Our goal is a crystal with an ionisation energy of 5.1 eV, allowing 0.2 eV either way. There are 15 films with (001) faces to choose from, and each calculation, done with LDA in CP2K, covers one of them. The table below lists the band gap of each candidate, known from earlier calculations.

\begin{tabular}{lrrr}
\hline
candidate & crystal structure & film & band gap (eV) \\
\hline
MgF2(001) & rutile & 7.7 Å & 5.816 \\
ZrTiO4(001) & P2/c & 10.3 Å & 2.206 \\
GeO2(001) & rutile & 5.8 Å & 2.475 \\
CaMoO4(001) & I4\_1/a & 8.3 Å & 3.326 \\
AlGaInN3(001) & P2\_1 & 9.8 Å & 1.688 \\
SnPb2S3(001) & Immm & 12.4 Å & 0.446 \\
KSClO3(001) & – & 7 Å, S at the surface & 2.180 \\
Al3In2N5(001) & – & 10 Å, In at the surface & 0.508 \\
SnSO(001) & P2\_13 & 5.7 Å & 0.417 \\
YN(001) & – & 7 Å, Y at the surface & 0.159 \\
Ti3SeO5(001) & – & 14 Å, Se at the surface & 1.366 \\
LaAs2(001) & P2\_1/c & 10.2 Å & 0.191 \\
PbSe(001) & – & 9 Å, Pb at the surface & 0.728 \\
BiPO4(001) & Cmcm & 10.8 Å & 3.631 \\
CdBiS2Cl(001) & Pnma & 18.8 Å & 0.816 \\
\hline
\end{tabular}

This trend holds for films with (001) faces in earlier results: a larger band gap mostly comes with a higher ionisation energy. It helps us decide which candidate to try.

Our first calculation is for CaMoO4(001), and it gives an ionisation energy of 7.7 eV. Too high a result points to a smaller band gap, and CdBiS2Cl(001), at 0.816 eV, is calculated next, yielding 5.2 eV. So this crystal is the one we were looking for.